Which of 11 crystals of three elements has a density of 10.0 g/cm³, within 0.3 g/cm³? We calculate the density one candidate at a time with PET-OMat-S in UPET. Known values of mean atomic mass for all candidates are given below.

```
candidate  structure  mean atomic mass (u)
Mg3TeSe2       P-3m1                    60
SiSn2Pb5        P3m1                   163
Co2CuS4       spinel                    44
Ta6AsP5        P-62m                   110
YTlS2           R-3m                    89
Gd2SeO2        P-3m1                    85
NaSrP         P4/nmm                    47
Mg2Zn3O5         R3m                    32
NbReSi         P-62m                   102
Ti2AgPt       P4/mmm                   100
CuAu2Sn3       P-3m1                   136
```

For crystals of three elements, earlier results link a higher mean atomic mass mostly to a higher density. This guides the selection.

1. First, Ta6AsP5 is calculated: 11.3 g/cm³.
2. Too high. A lower mean atomic mass is needed, so YTlS2 (mean atomic mass 89 u) is calculated, giving 5.6 g/cm³.
3. From a straight line through the last two points, the target lies at a mean atomic mass near 105 u. We calculate NbReSi (102 u) and obtain 11.3 g/cm³.
4. A straight line through the last two results puts the target at a mean atomic mass of about 99 u. Of the remaining candidates, Ti2AgPt (100 u) comes nearest and gives 10.1 g/cm³.

This crystal is the one sought, and the search ends.